Calculations in LAMMPS 22 Jul 2025 with Stillinger-Weber are used here. They should find the pressure at which ZnHgSeS (R3m) reaches a lattice parameter c of 20.0318 Å, within 0.0100 Å. Only a limited set of settings is available. It consists of 0, 1, 2 and 4 GPa.

At 1 GPa, the first run gives 20.1036 Å. We know that pressure usually shortens the lattice parameters. The current value is too high. This points to 4 GPa as the next setting. The result is 19.9166 Å. A straight line through the last two runs reaches the target near 2.2 GPa. The closest available setting is 2 GPa. It gives 20.0332 Å. It meets the tolerance. In total the search took three runs.

The next table collects the runs described above. Their order is the order in which they were made.

```
pressure (GPa)    c (Å)
1               20.1036
4               19.9166
2               20.0332
```